This section locates, by MACE-MPA-0 calculations in MACE 0.3.16, the biaxial strain in the (001) plane for which the mean nearest-neighbour distance of Cr2FeAuO4 (C2/m) equals 2.019 Å within 0.001 Å. Calculations are available only at 0, +1, +2 and +3 %.

The calculation at 0 %, the starting point, gives 2.007 Å.

It is known that stretching a crystal usually moves its atoms apart. As the result was too low, the search moved to +1 % and obtained 2.019 Å.

With this, the search for 2.019 Å is complete after two runs.